There are 13 crystals of space group P1 to choose from. We want one whose density is 2.81 g/cm³, within 0.30 g/cm³, and we calculate one candidate at a time with PBE+D3(BJ) in VASP.

The mean atomic mass of every candidate is known beforehand and is shown below.

```
candidate,mean atomic mass (u)
Zr12C,85
MoTe2,117
NaH12BrO6,11
HCl,18
Mg12H,23
Sn5Se4S6,73
MoS2,53
As10Se12S3,72
Hf2Pd2Se2Br2O3,85
Sn5Se6S4,80
WS2,83
MgH16Cl2O8,9
H14C4N10Cl2O,9
```

Among crystals of space group P1, a higher mean atomic mass has mostly gone with a higher density in earlier results. This helps us decide which candidate to try.

The first candidate is Zr12C, which gives 6.59 g/cm³. The value is above the target. We therefore choose Mg12H, which has a lower mean atomic mass of 23 u, and obtain 1.74 g/cm³. The value is below the target. We therefore choose MoS2, which has a higher mean atomic mass of 53 u, and obtain 5.15 g/cm³. Let us take stock. The results so far, combined with the rule that guided our choices, say that the crystal we seek should have a mean atomic mass between 23 u and 53 u. Checking the list of untried candidates, we find none in this range. The search therefore ends without a find. For comparison, the closest value seen across three runs was 1.74 g/cm³, for Mg12H.